Which of 12 crystals of four elements has an effective hole mass of 1.26 mₑ, to within 0.06 mₑ? We calculate the effective hole mass with WC in SIESTA, one candidate at a time. Structural relaxation was carried out earlier with r2SCAN and not repeated for these calculations. We already have the band gap for each candidate from previous calculations:

```
candidate    structure  band gap (eV)
Al2GaIn2P5         R3m            1.1
Y3Sc2InN6         P3m1            0.4
Al4Cu4Se7S        Imm2            0.9
Sc4Cu4Se7S        Imm2            1.2
YScInN3           I4mm            0.6
Y2AlGa3N6           Cm            1.7
AlGaInAs3         Imm2            0.5
YSc2InN4          Pmm2            0.7
MgZn2CdS4         Amm2            1.9
SrTiAl2O6       P4/mmm            0.4
Sr3Si6N2O12        P-3            4.7
HfSiSn2O8         Cmmm            2.0
```

In earlier results for crystals of four elements, candidates with a larger band gap have mostly had a larger effective hole mass, which points the search in a useful direction.

For the first candidate, Al4Cu4Se7S, the calculation gives 0.38 mₑ.

The result lies below the target. We therefore move to HfSiSn2O8, with a larger band gap of 2.0 eV, and obtain 1.85 mₑ.

Fitting a straight line to the last two results gives a band gap of about 1.6 eV for the target. The best match left is Y2AlGa3N6, with 1.7 eV, and it gives 1.29 mₑ.

The result for Y2AlGa3N6, 1.29 mₑ, lies within the tolerance, so we stop here.